## HfOsSi (P-62m): density against strain along [11-20] under uniaxial stress

Search over strain along [11-20] under uniaxial stress for HfOsSi (P-62m). Goal: density = 14.188 g/cm³ within 0.010 g/cm³. Runs: PBEsol, the unnamed code. Runs are available only at -2.4, -1.2, 0, +1.2 and +2.4 %.

Run 1, at -2.4 %: 14.390 g/cm³. Because stretching a crystal usually lowers its density, a value that is too high calls for a step toward 0 %. Run at 0 %: 14.259 g/cm³. From a linear fit to the last two runs, target near +1.3 %. Closest setting +1.2 % gives 14.189 g/cm³. This is within the tolerance around the target of 14.188 g/cm³, so the search ends here after three runs.

Summary of all runs above, oldest first:

<table>
<tr><th>strain (%)</th><th>density (g/cm³)</th></tr>
<tr><td>-2.4</td><td>14.390</td></tr>
<tr><td>0</td><td>14.259</td></tr>
<tr><td>1.2</td><td>14.189</td></tr>
</table>